We sought the biaxial strain in the (0001) plane at which the volume per atom of LuMnCoO4 (R3m) reaches 11.97 Å³, within 0.03 Å³, using PBE calculations in VASP. Within this study, runs can be made at -4.5, -3, -1.5 and 0 % and at no other setting.

Our initial setting of 0 % gives 12.15 Å³.
At this stage the result was too high. It is known that stretching a crystal usually gives it more volume, so -1.5 % was chosen next, giving 11.97 Å³.
This lies within the tolerance, and the search for 11.97 Å³ ended after two runs.